**Which thickness of a hydrogen-capped film with (110) faces brings SiC (zinc blende) to the set ionisation energy**

The question is at which thickness of a hydrogen-capped film with (110) faces the ionisation energy of SiC (zinc blende) comes to 5.12 eV, within 0.01 eV. It is settled by PBE calculations run in GPAW 26.7.0. The settings open to us are limited to 4.7, 7.8, 10.9 and 14 Å.

A first calculation at 14 Å yields 5.06 eV. 10.9 Å comes next, because the first run, made at an extreme setting, gave too low a value and left settings on one side only. Result: 5.08 eV. The step helped but fell short. Continuing to 7.8 Å gives 5.11 eV. The search ends with this run, as the result lies within the tolerance.